# Dependence of the volume per atom of LaScO3 (P3m1) on pressure

The question was at which pressure the volume per atom of LaScO3 (P3m1) comes to 13.375 Å³, within 0.040 Å³. We answered it with SevenNet-l3i5+D3(BJ) calculations in SevenNet 0.13.0. The accessible settings are restricted to 0, 2, 4 and 8 GPa.

The starting point was 0 GPa, which gave 13.809 Å³. So far the result is too high. It is known that pressure lowers the volume per atom. The search therefore moves to 2 GPa. There the value is 13.567 Å³.

A straight line through the last two runs reaches the target at about 3.6 GPa. The nearest available setting is 4 GPa, which gave 13.353 Å³. This lies within the tolerance of the target value. No further runs are needed.